Calculations with PET-MAD-S 1.6 in UPET 0.3.1 are used to identify which of 11 bismuth-doped crystals has a change in volume per atom of 3.4 %, within 0.1 %. The candidates are treated one at a time. The table below gives, for each candidate, the distance to the site's neighbours from earlier calculations.

| candidate | crystal structure | defect | mean distance to neighbours (Å) |
|---|---|---|---|
| TaW2MoN4 | P-3m1 | Bi-doped, cell of 32 atoms | 2.4989 |
| PdSe2 | Pa-3 | Bi-doped, cell of 24 atoms | 2.7103 |
| PdIrGe | P4/nmm | Bi-doped, cell of 24 atoms | 2.6485 |
| Si4GeC5 | P3m1 | Bi-doped, cell of 40 atoms | 2.1453 |
| Mg2Sn | antifluorite | Bi-doped, cell of 24 atoms | 3.0409 |
| SnGeSiC | R3m | Bi-doped, cell of 32 atoms | 2.5480 |
| Pb3TeSe2 | C2/m | Bi-doped, cell of 30 atoms | 3.1792 |
| TiNb2MoN4 | P-6m2 | Bi-doped, cell of 32 atoms | 2.3778 |
| InCuSe2 | I-42d | Bi-doped, cell of 32 atoms | 2.8207 |
| Si9Ge | I-4 | Bi-doped, cell of 40 atoms | 2.6316 |
| SrNiCuAs2 | I-4m2 | Bi-doped, cell of 25 atoms | 2.7026 |

The choice is guided by earlier results for bismuth-doped crystals, in which those with a larger distance to the site's neighbours mostly have a smaller change in volume per atom.

The search begins with Bi-doped SnGeSiC, which gives 3.0 %.

As the value falls short of the target, the next candidate is chosen with a smaller distance to the site's neighbours. This is Bi-doped TiNb2MoN4 (2.3778 Å), which yields 3.4 %.

Having reached the target after two runs, the search ends with this crystal.